**Screening crystals of space group P4/nmm for a target band gap**

This search looks among 9 crystals of space group P4/nmm for one whose band gap is 3.74 eV within 0.09 eV, calculating candidates one by one with PBE0@PBE in GPAW. All structures had previously been relaxed with PBE+D3(BJ), a different method from the one used for the properties.

The mean atomic mass is already known for every candidate and is listed in the table below.

| candidate | mean atomic mass (u) |
|---|---|
| SbBrO | 72.6 |
| NaHS | 18.7 |
| BiClO | 86.8 |
| LiHO | 8.0 |
| BiIO | 117.3 |
| BaSnF4 | 55.3 |
| SnPbO2 | 89.5 |
| BiBrO | 101.6 |
| YIO | 77.3 |

Previous results for crystals of space group P4/nmm suggest that their band gap mostly falls as the mean atomic mass rises, being smaller where the mean atomic mass is higher. This relation guided which candidates were tried. The first calculation, for BiIO, yields 3.06 eV. The result is below the target, so BiBrO, with a lower mean atomic mass of 101.6 u, is calculated next and gives 3.74 eV. This is the crystal that was sought, and the search ends here.